# Candidates from films with (100) faces that contain nitrogen for a given ionisation energy

Using Quantum ESPRESSO with PBEsol, candidates among 11 films with (100) faces that contain nitrogen are calculated one by one until one has an ionisation energy of 5.57 eV, within 0.10 eV. The table below gives the band gap of the candidates as found in earlier calculations.

| candidate | crystal structure | film | band gap (eV) |
|---|---|---|---|
| SiGeN2O(100) | – | 10 Å, N at the surface | 2.9 |
| NaN3(100) | C2/m | 17.7 Å | 4.0 |
| CsLaCdN2(100) | Cmc2_1 | 7.4 Å | 0.3 |
| GaAlN2(100) | Pca2_1 | 10.9 Å | 2.2 |
| YSc2InN4(100) | I4/mmm | 9.3 Å | 0.9 |
| La2BiN(100) | P4/nmm | 4.8 Å | 0.6 |
| YSc4N5(100) | C2/m | 18.6 Å | 0.2 |
| MgSiN2(100) | Pna2_1 | 10.6 Å | 2.2 |
| Sc2Al2InN5(100) | C2/m | 8.8 Å | 0.3 |
| ZnSiN2(100) | Pna2_1 | 10.5 Å | 2.1 |
| HfNbNO3(100) | P2_1 | 9.9 Å | 2.5 |

Choice of candidate uses a trend from earlier results: among films with (100) faces that contain nitrogen, those with a larger band gap mostly have a higher ionisation energy.

Beginning with GaAlN2(100) gives 5.74 eV.

Since the value is too high, a crystal with a smaller band gap is chosen next. This is ZnSiN2(100), with 2.1 eV, and it gives 5.62 eV.

This is the crystal that was looked for, so the search stops here.